### Finding the biaxial strain in the (0001) plane that gives Mg2AsI (R3m) a wanted in-plane stress

The task: find the biaxial strain in the (0001) plane at which Mg2AsI (R3m) has an in-plane stress of 2.07 GPa, to within 0.30 GPa. Each run is an LDA calculation in SIESTA. The choice is limited to -3, -1.5, +1.5 and +3 %, the only settings at which runs can be made.

The search begins at +1.5 %, which gives 1.19 GPa.

The value is too low. Since more stretching needs more tensile stress, the next setting to try is +3 %, which gives 2.22 GPa.

The result is within the tolerance, so no more runs are needed. The search took two runs.